# Which of the crystals of space group Pmmm that contain palladium has the wanted transverse speed of sound

The question is which of 11 crystals of space group Pmmm that contain palladium has a transverse speed of sound of 2.85 km/s, within 0.04 km/s. The transverse speed of sound is calculated with PET-OMat-S in UPET, one candidate at a time. Earlier calculations already give the mean nearest-neighbour distance of every candidate. They are listed below.

\begin{tabular}{lr}
\hline
candidate & mean nearest-neighbour distance (Å) \\
\hline
V2Ni5Pd5 & 2.574 \\
InAu2Pd & 2.918 \\
Co3Pd & 2.449 \\
FeCoPdRh & 2.639 \\
MnFeNiPd & 2.615 \\
FeCoPd2 & 2.668 \\
MnFeCoPd & 2.582 \\
MnCoPdPt & 2.685 \\
MnPd2Ru & 2.708 \\
CoPdPtRu & 2.681 \\
CuAgPdSn & 2.791 \\
\hline
\end{tabular}

Earlier results for crystals of space group Pmmm that contain palladium show that those with a larger mean nearest-neighbour distance mostly have a lower transverse speed of sound. I used this to choose the candidates.

For MnFeNiPd, the first candidate, the result is 2.54 km/s.

Too low. I moved to a smaller mean nearest-neighbour distance with V2Ni5Pd5 (2.574 Å), which gives 2.86 km/s.

So this crystal is the one that was wanted, and no further candidates need to be checked.